Calculations with r2SCAN-L in VASP tell us at which pressure the band gap of H4CSN2 (Pnma) equals 3.297 eV within 0.020 eV. The crystal structures come from an earlier relaxation with r2SCAN+D3(BJ). Only the settings 0, 1.5, 3 and 4.5 GPa are available for a run, and the search stays within them.

At 0 GPa, the first calculation yields 3.441 eV.

The search starts at the end of the available range, but the value there is too high. As a result, every remaining candidate lies on one side, and 3 GPa comes next. It yields 3.209 eV.

A straight line through the last two runs reaches the target at about 1.9 GPa. The nearest available setting is 1.5 GPa, and it gives 3.307 eV.

That is close enough to the target of 3.297 eV, and the search ends here.